At which biaxial strain in the (001) plane does the volume per atom of La2Sb (I4/mmm) reach 32.20 Å³, within 0.04 Å³? We answered this with calculations using PET-OMAD-S in UPET 0.3.1. Calculations are available only at -0.8, 0, +0.8 and +1.6 %, so the answer is limited to these settings.

The search began at 0 %, where the value is 31.71 Å³. The value so far is too low, and since stretching a crystal usually gives it more volume, the next run moved to +0.8 %, which gave 32.02 Å³.

A linear estimate from the last two runs points to about +1.26 %. We used +1.6 %, as near to this as possible, and found 32.20 Å³. That is close enough to the target, 32.20 Å³, and the search stops here after three runs.